Which of 11 silver-doped crystals has a substitution energy of 0.78 eV, to within 0.10 eV? I answer it with SevenNet-0 in SevenNet, one candidate after another. The change in volume per atom of each candidate is known from earlier calculations and appears in the table below.

```
candidate	crystal structure	defect	change in volume (%)
LiMg7	P-6m2	Ag-doped, cell of 24 atoms	-2.5
TiFe	CsCl type	Ag-doped, cell of 32 atoms	1.8
PbTe	rock salt	Ag-doped, cell of 32 atoms	-1.7
Mg	hcp	Ag-doped, cell of 36 atoms	-1.5
Li5Tl2	R-3m	Ag-doped, cell of 28 atoms	-1.4
In3Pd2	P-3m1	Ag-doped, cell of 30 atoms	0.8
Mg6AlSn	P-6m2	Ag-doped, cell of 24 atoms	-1.3
TiSiO4	Cmmm	Ag-doped, cell of 24 atoms	6.3
TiNbRu2	Heusler	Ag-doped, cell of 32 atoms	1.1
PdTe	NiAs type	Ag-doped, cell of 32 atoms	1.0
LuInCu2	Heusler	Ag-doped, cell of 32 atoms	-0.3
```

Earlier results for silver-doped crystals show that those with a larger change in volume per atom mostly have a higher substitution energy, and I use that to guide the choice.

Ag-doped LiMg7 goes first, at -0.38 eV.

Too low, so I move to a larger change in volume per atom. Ag-doped Li5Tl2 has -1.4 % and comes out at 0.24 eV.

From the last two results, a straight line gives about -0.4 % for the change in volume per atom. I take Ag-doped LuInCu2 (-0.3 %), the nearest candidate left, and get 0.74 eV.

It falls within the tolerance, so this crystal is the one, found after three runs.